## Screening crystals that contain lanthanum for a desired density

Among 10 crystals that contain lanthanum, a crystal is sought whose density is 5.15 g/cm³, within 0.10 g/cm³. Each candidate is calculated in turn with MACE-MPA-0, using MACE.

For all candidates the mean atomic mass is known in advance, as listed here.

```
candidate	structure	mean atomic mass (u)
La6InCdC2	P4/mmm	108.47
LaRh2Si2	I4/mmm	80.18
La3Pt3As4	I-43d	130.17
LaYTi2O6	P-3m1	41.95
LaScAs2O8	I-4m2	38.48
La2ZrZnO6	Fm-3m	53.04
LaAl7Au3	R-3c	83.52
LaRhGe3	I4mm	91.94
KLaPdO3	C2/m	55.40
LaSc6AlN8	Pmm2	34.23
```

The choice is guided by earlier results for crystals that contain lanthanum: in these, a higher mean atomic mass mostly accompanies a higher density.

The calculation for LaRhGe3, the first candidate, gives a density of 7.53 g/cm³.

Since the result is too high, LaYTi2O6 is chosen next for its lower mean atomic mass of 41.95 u. The result is 5.14 g/cm³.

With the target at 5.15 g/cm³, this result is close enough, and the search concludes with this crystal.